# The volume per atom of CsLuS2 (P6_3/mmc) as a function of biaxial strain in the (0001) plane: locating the target

For CsLuS2 (P6_3/mmc), we are looking for the biaxial strain in the (0001) plane that gives a volume per atom of 27.91 Å³ within 0.10 Å³. Each run is a PBEsol calculation in GPAW. For now, the set of settings we can run is limited to -3, -1.5, 0, +1.5 and +3 %.

At 0 %, the starting point, the result is 26.71 Å³. So far the result is too low. Since stretching a crystal usually gives it more volume, we moved to +1.5 % next, and that gave 27.30 Å³.

A linear estimate from the last two runs points to about +3.1 %. The nearest available setting is +3 %, and it gives 27.87 Å³. That result falls inside the tolerance, which completes the search.

The runs above are summed up in the table that follows, in the order we ran them.

| strain (%) | volume per atom (Å³) |
|---|---|
| 0 | 26.71 |
| 1.5 | 27.30 |
| 3 | 27.87 |